One candidate at a time, the maximum atomic spin moment of 11 crystals that contain iron is calculated with AM05 in SIESTA until one lies within 0.1 μB of 3.2 μB. From earlier calculations, the volumes per atom of the candidates are as follows.

```
candidate,structure,volume per atom (Å³)
FeNi2,I4/mmm,10.6
Fe3Pt,Cu3Au type,12.3
FeRu2Sn,Heusler,14.6
Fe4Co3Pd,P4/mmm,11.5
SrFeNO2,P4/mmm,11.1
Fe2Pt,P-3m1,12.9
FeCl2,rutile,19.9
K2FeCuH6,P4/mmm,10.8
K2FeCuF6,P4/mmm,14.0
FeNi2,Cmmm,10.6
FePO3,R3m,12.5
```

Earlier results for crystals that contain iron show that those with a larger volume per atom mostly have a larger maximum atomic spin moment, and this guides the choice.

Starting with Fe2Pt, the calculation gives 2.8 μB.

Too low. Next comes FeRu2Sn, whose volume per atom is larger, at 14.6 Å³, and its result is 3.1 μB.

Thus the crystal being looked for is found after two runs.